The question is at which pressure the volume per atom of In3Sb2P (I4/mmm) reaches 24.02 Å³, within 0.05 Å³, and LDA calculations in CP2K 2026.2 are used to find it. Runs are only possible at 0, 1, 2 and 3 GPa, so the answer has to come from one of those settings.

The first run, at 0 GPa, gives 24.74 Å³.
Because pressure lowers the volume per atom, a result that is too high points toward 2 GPa. Running that setting gives 24.05 Å³.
That falls within the tolerance, so no further runs are needed.